Using VASP 6.6.1 at the PBEsol level, we searched for the pressure giving GeS (rock salt) a volume per atom of 16.229 Å³, within 0.100 Å³. The settings open to us are limited to 0, 5, 10 and 15 GPa.

Starting at 5 GPa, we obtain 17.865 Å³. At this stage the value is too high. Given that pressure lowers the volume per atom, the next setting is 10 GPa, at 16.995 Å³. From the last two runs, a linear estimate gives roughly 14.4 GPa. The run at 15 GPa, the closest available, yields 16.289 Å³. This is close enough to 16.229 Å³, and the search ends after three runs.